Calculations with PET-OMat-S+D3(BJ), run in UPET, are used to find the pressure that gives Sr2CeSnO6 (P4/mmm) a volume per atom of 15.0 Å³ within 0.1 Å³. The runs are restricted to the settings 0, 3, 6 and 9 GPa. Intermediate values cannot be computed.

A first run is made at 0 GPa. It gives 15.3 Å³.

As pressure lowers the volume per atom, and the present result is too high, the setting 6 GPa lies on the appropriate side. Its run gives 14.7 Å³.

By a linear estimate from the last two runs, the target lies near 3.0 GPa. The closest available setting, 3 GPa, gives 15.0 Å³.

This agrees with the target of 15.0 Å³ within the tolerance. The search stops.